Among 17 crystals of four elements, we seek one with a volume per atom of 23.93 Å³ to within 0.90 Å³, calculating the volume per atom with AM05 in SIESTA for one candidate at a time. The mean atomic mass, already known for every candidate, is listed below.

```
candidate    structure  mean atomic mass (u)
Zr2HfTiO8         C222                    45
Na2AlGaS4          I-4                    34
Al2In3BAs6          Cm                    72
RbAu3PBr          P3m1                   131
K4HgAsP            R3m                    66
Al2GaInP4        P-4m2                    45
AlGa3Sb3P           Cm                    79
Mg3HgSe2S2        Cmm2                    62
Sr2ZrNbO6         I4/m                    46
Bi4P4TeS5         P2/m                    89
MgSnBi2O6           R3                    66
Al6CoNi3Rh2       Pmm2                    50
SiGe10Sn4C          Pm                    78
NbSbCS            Imm2                    65
Hf3Ti3Si2C4       P3m1                    65
KCdI2Br         P4/mmm                    97
KNaTiO3           C2/c                    26
```

Among crystals of four elements, previous calculations show that a higher mean atomic mass generally accompanies a larger volume per atom. The selection is informed by this correlation.

We begin with KNaTiO3, for which the volume per atom is 14.52 Å³. With the value too low, a higher mean atomic mass is sought, and Al6CoNi3Rh2 (50 u) is selected. It returns 12.21 Å³. With Al6CoNi3Rh2, the result diverges from the target despite the rule of thumb, suggesting that factors other than the mean atomic mass also play a role. The search goes on. Since the result lies below the target, the next candidate should have a higher mean atomic mass. The choice is Bi4P4TeS5 (89 u), giving 24.85 Å³. The last two results, joined by a straight line, point to a mean atomic mass of about 86 u. Among the candidates left, AlGa3Sb3P is nearest, with 79 u, and gives 26.87 Å³. The result for AlGa3Sb3P moved away from the target, contrary to the rule of thumb, indicating that the mean atomic mass alone does not determine the outcome. The search therefore continues. Since the result lies above the target, the next candidate should have a lower mean atomic mass. The choice is Al2In3BAs6 (72 u), giving 24.12 Å³. The target is reproduced within the tolerance, and this crystal is accordingly selected.